Among 10 crystals that contain tin, we seek one with a band gap of 3.7 eV within 0.2 eV. The calculations use HSE06+D3(BJ) as implemented in the unnamed code, one candidate at a time. The following table gives the known mean atomic mass for all candidates.

| candidate | structure | mean atomic mass (u) |
|---|---|---|
| SnS2 | CdI2 type | 60.9 |
| SnS2 | P4_2/nmc | 60.9 |
| SnH9C3I | P2_1/m | 20.8 |
| SnAs2H22C16Br6F2 | P-1 | 20.4 |
| SnS2 | P6_3/mmc | 60.9 |
| SnO2 | CdI2 type | 50.2 |
| SnF4 | C2/c | 38.9 |
| Sn4TeS7 | Fmm2 | 68.9 |
| Sn3SeS5 | R3 | 66.2 |
| SnS2 | R-3m | 60.9 |

Among crystals that contain tin, those with a higher mean atomic mass mostly have a smaller band gap, according to earlier results. The search uses this trend. The search begins with Sn3SeS5. Its band gap is 2.0 eV. This falls short of the target. The next candidate has a lower mean atomic mass. We choose SnO2, with 50.2 u, which yields 3.8 eV. It matches 3.7 eV within the tolerance. The search ends after two runs.